Finding the biaxial strain in the (010) plane that gives AlIn2Cu3O6 (C2/m) a set band gap

The band gap of AlIn2Cu3O6 (C2/m) depends on the biaxial strain in the (010) plane. We look for the setting that gives 0.586 eV, within 0.020 eV. Each run uses PBEsol in VASP. The runs exist for 0, +1.5, +3 and +4.5 %, and for no other settings.

At 0 % the calculation gives 0.767 eV. The first run used a setting at one end of the range and gave a value that is too high. Only settings on one side remain. The next run therefore uses +1.5 %, which gives 0.599 eV. This lies within the tolerance of the target, so the search ends.